For La4Zr3O12 (R-3), the share of Zr replaced by Hf is sought at which the density comes to 8.17 g/cm³, with a tolerance of 0.09 g/cm³. The runs are MACE-MPA-0 calculations performed in MACE. Within the present scheme, calculations are possible exclusively at 0, 33.3, 66.7 and 100 %.

The first run, at 33.3 %, gives 6.93 g/cm³. This is too low, and a single run does not show in which direction to move. A second run is therefore made at 100 %, giving 8.14 g/cm³. The result is within the tolerance, so the search is complete after two runs.